We want the strain along [001] under uniaxial stress that brings the volume per atom of In2Au (antifluorite) to 24.794 Å³, with a tolerance of 0.006 Å³. To find it, we run calculations with PBE in GPAW at several settings. For this exercise, a calculation can be done at -1, -0.5, 0, +0.5 and +1 %, but not in between or beyond these values.

We start at 0 %. The result is 24.769 Å³.

With the result too low, we use a piece of physics: stretching a crystal usually gives it more volume. That puts the next setting at +0.5 %, and the calculation gives 24.795 Å³.

The result falls within the tolerance, so the search is finished after two runs.